Which of 9 crystals of space group Im-3m has a transverse speed of sound of 3.8 km/s, within 0.1 km/s? To answer this, the transverse speed of sound is calculated for one candidate at a time with MACE-MPA-0 in MACE.

Earlier calculations give the mean nearest-neighbour distance of each candidate, as listed below.

| candidate | mean nearest-neighbour distance (Å) |
|---|---|
| Ti4Al6Co7 | 2.4781 |
| AgSe3 | 2.7956 |
| Li4MgHg3 | 2.8774 |
| Ba3SrHf4O12 | 2.2672 |
| MoTe3O12 | 1.9096 |
| Mn3FeNi12 | 2.5096 |
| Ca12SiSn3O4 | 2.6228 |
| Cs4SnPb3Br12 | 3.2323 |
| V7Pt | 2.6028 |

Earlier results for crystals of space group Im-3m show that those with a larger mean nearest-neighbour distance mostly have a lower transverse speed of sound, and this guides the choice.

The first candidate is Li4MgHg3, with a calculated transverse speed of sound of 1.5 km/s.

This is too low, so a crystal with a smaller mean nearest-neighbour distance comes next: MoTe3O12, whose mean nearest-neighbour distance is 1.9096 Å. It gives 4.4 km/s.

From a straight line through the two latest points, a mean nearest-neighbour distance of about 2.1098 Å is expected to meet the target. Next comes Ba3SrHf4O12, whose mean nearest-neighbour distance of 2.2672 Å is the closest available, with a result of 3.4 km/s.

The search ended without a match. Based on the results gathered and the rule that guided the search, the wanted crystal was expected to have a mean nearest-neighbour distance between 1.9096 Å and 2.2672 Å, yet none of the untried candidates fell within that range. The closest result was that of Ba3SrHf4O12, at 3.4 km/s.